Adjustment of biaxial strain in the (010) plane to reach the required strain normal to the plane of ZrTiPt2Si4 (Pm)

Target: a strain normal to the plane of 1.777 % for ZrTiPt2Si4 (Pm), tolerance 0.200 %. Variable: biaxial strain in the (010) plane. Calculations: PBE in Quantum ESPRESSO 7.5. The accessible settings are limited to -1.5, -0.75, +0.75 and +1.5 %.

The first run, at -0.75 %, gives 0.839 %. A crystal that is stretched in a plane usually gets thinner across it. With the value too low, this points to -1.5 % as the next setting. Result: 1.665 %. The result meets the target of 1.777 % within tolerance. The search ends after two runs.